Calculations with GFN1-xTB in tblite were used to determine the strain along a shortest lattice vector under uniaxial stress for which GeC (single layer) reaches a minimum optical phonon frequency of 221.88 cm⁻¹, within 0.70 cm⁻¹. Calculations are available only at -0.8, 0, +0.8 and +1.6 %, so the answer is limited to these settings.

We started at +1.6 %, which gives 230.59 cm⁻¹. With the first run at an extreme setting giving too high a value, there was only one way to go, and +0.8 % was run next, giving 226.54 cm⁻¹. A linear estimate from the last two runs points to about -0.12 %. We used 0 %, as near to this as possible, and found 222.19 cm⁻¹. This lies within the tolerance around the target of 221.88 cm⁻¹, so the search ends after three runs.

The table below lists all runs described above, in the order in which they were made.

| strain (%) | min. optical phonon at Γ (cm⁻¹) |
|---|---|
| 1.6 | 230.59 |
| 0.8 | 226.54 |
| 0 | 222.19 |